One of 10 crystals that contain tantalum is to be found whose mean nearest-neighbour distance is 2.18 Å, to within 0.02 Å. PBEsol calculations in VASP treat one candidate at a time.

The mean atomic mass of each candidate is already known:

| candidate | structure | mean atomic mass (u) |
|---|---|---|
| TaNb2V3N6 | P31m | 50.30 |
| TaW2 | CdI2 type | 182.88 |
| TaMo2 | Fmmm | 124.28 |
| Ba2TaBiO6 | Fm-3m | 76.06 |
| TaSbSe5 | P2/m | 99.65 |
| Ta4CrC5 | R-3m | 83.59 |
| Ba2ScTaO6 | Fm-3m | 59.66 |
| Ta3MoSe6 | R3 | 111.26 |
| TiTaAlRu | P4mm | 89.22 |
| Ta2CrWP4 | P3m1 | 90.20 |

The choice uses a trend from earlier results for crystals that contain tantalum: where the mean atomic mass is higher, the mean nearest-neighbour distance is mostly larger.

1. The first candidate is TaW2. Its mean nearest-neighbour distance comes out as 2.75 Å.
2. The value exceeds the target, so the choice moves to a lower mean atomic mass. Ta3MoSe6 (111.26 u) gives 2.55 Å.
3. The result is above the target. A lower mean atomic mass is needed, so Ba2ScTaO6 (59.66 u) comes next and gives 2.19 Å.

This crystal meets the target 2.18 Å, and the search ends.